Which of 8 crystals that contain tin has a formation energy of -0.423 eV/atom, within 0.020 eV/atom? We calculate the formation energy one candidate at a time with PET-MAD-S 1.6 in UPET.

Earlier calculations provide the following mean nearest-neighbour distances for the candidates.

\begin{tabular}{lr}
\hline
candidate & mean nearest-neighbour distance (Å) \\
\hline
Ge2Sn (C2/m) & 2.53 \\
Cu5AgSn2 (Pm) & 2.65 \\
Si7GeSn3C3 (Cm) & 2.10 \\
Sn2SeS (R-3m) & 2.95 \\
Cd2SnPb2Te5 (R3m) & 3.13 \\
HfSi2SnC2 (P3m1) & 2.11 \\
NaSiSn (P4/nmm) & 2.87 \\
Cu2HgSnSe4 (I-4) & 2.47 \\
\hline
\end{tabular}

We are guided by a trend from earlier results for crystals that contain tin: a larger mean nearest-neighbour distance mostly comes with a lower formation energy.

The first result, for Cu5AgSn2, is 0.069 eV/atom. The result is above the target. Next is Cd2SnPb2Te5, with a larger mean nearest-neighbour distance of 3.13 Å, giving -0.431 eV/atom. This is the crystal we were after, which completes the search.